Our aim is a minimum direct gap of 2.377 eV for YSc2InN4 (I-4m2), within 0.020 eV, by choosing the strain along [110] under uniaxial stress. We find the right setting through GLLB-SC calculations done with GPAW. The crystal structures were not relaxed with the same method. That step had already been done with PBEsol. Only the following settings can be computed: -3, -2, -1 and 0 %.

The first run, at -3 %, gives 2.070 eV. Since the first run sat at an extreme setting and gave too low a value, only one direction is left to search. The next run used -1 %. It gave 2.304 eV. By a linear estimate through the last two runs, the target lies near -0.4 %. The run at 0 %, the nearest available setting, gives 2.423 eV. No available setting meets the target of 2.377 eV. It lies between the results for the neighbouring settings -1 % and 0 %, yet both miss it by more than the tolerance. The best we can offer is 0 %, which gives 2.423 eV, and a linear interpolation puts the target at roughly -0.4 %.